# Adjusting biaxial strain in the (010) plane to reach a target volume per atom in Co2NiCu2 (Imm2)

We want the biaxial strain in the (010) plane at which Co2NiCu2 (Imm2) has a volume per atom of 11.305 Å³, to within 0.008 Å³. The runs below use EAM in LAMMPS 22 Jul 2025. For this question, the choice is limited to -0.5, 0, +0.5 and +1 %, since those are the only settings at which runs are possible.

At +0.5 %, the result is 11.363 Å³. At this point the result is too high. It is known that stretching a crystal usually gives it more volume. Following that, the next run uses -0.5 %, and the value there is 11.284 Å³.

From a linear estimate through the last two points, the target should be reached at roughly -0.23 %. Running at the nearest setting, 0 %, gives 11.323 Å³. This search finds no acceptable setting. The results for the adjacent settings -0.5 % and 0 % lie on either side of 11.305 Å³, and both fall outside the tolerance. 0 % is closer, with 11.323 Å³. By linear interpolation, the target corresponds to roughly -0.23 %.